I tried to identify which of 13 films with (100) faces that contain oxygen has a surface energy matching 0.133 J/m² within 0.030 J/m². For this I ran PBE calculations in SIESTA, one candidate at a time. I started from earlier calculations of the mean nearest-neighbour distance, which I collected for all candidates in this table:

```json
[
  {"candidate": "TiNbO4(100)", "crystal structure": "Cmmm", "film": "6.6 Å", "mean nearest-neighbour distance (Å)": 1.918},
  {"candidate": "IrWO4(100)", "crystal structure": "P-42_1m", "film": "9.2 Å", "mean nearest-neighbour distance (Å)": 1.919},
  {"candidate": "BaTa2O6(100)", "crystal structure": "Pbam", "film": "9.1 Å", "mean nearest-neighbour distance (Å)": 2.008},
  {"candidate": "ZrTiO4(100)", "crystal structure": "Pmma", "film": "7.8 Å", "mean nearest-neighbour distance (Å)": 1.937},
  {"candidate": "NbWO4(100)", "crystal structure": "Cmmm", "film": "3.5 Å", "mean nearest-neighbour distance (Å)": 1.962},
  {"candidate": "SrCu2O3(100)", "crystal structure": "Cmmm", "film": "6.0 Å", "mean nearest-neighbour distance (Å)": 2.039},
  {"candidate": "HfTiO4(100)", "crystal structure": "P-42_1m", "film": "4.8 Å", "mean nearest-neighbour distance (Å)": 1.868},
  {"candidate": "ScInO3(100)", "crystal structure": "C2/m", "film": "11.5 Å", "mean nearest-neighbour distance (Å)": 2.076},
  {"candidate": "ZnSnO3(100)", "crystal structure": "C2/m", "film": "12.6 Å", "mean nearest-neighbour distance (Å)": 1.992},
  {"candidate": "ZrO2(100)", "crystal structure": "P4_2/nmc", "film": "9.0 Å", "mean nearest-neighbour distance (Å)": 2.071},
  {"candidate": "HfO2(100)", "crystal structure": "P4_2/nmc", "film": "3.6 Å", "mean nearest-neighbour distance (Å)": 1.996},
  {"candidate": "KClO3(100)", "crystal structure": "Pnma", "film": "6.9 Å", "mean nearest-neighbour distance (Å)": 1.804},
  {"candidate": "SnSiO4(100)", "crystal structure": "P-42_1m", "film": "8.9 Å", "mean nearest-neighbour distance (Å)": 1.822}
]
```

Earlier results for films with (100) faces that contain oxygen show that those with a larger mean nearest-neighbour distance mostly have a higher surface energy. I used this to guide my choice.

I began the search with NbWO4(100) and obtained 1.385 J/m².

This was too high, so I chose a crystal with a smaller mean nearest-neighbour distance next: KClO3(100), whose mean nearest-neighbour distance is 1.804 Å. It gave 0.113 J/m².

That meets the target of 0.133 J/m² within the tolerance, so this is the crystal I wanted, found after two runs.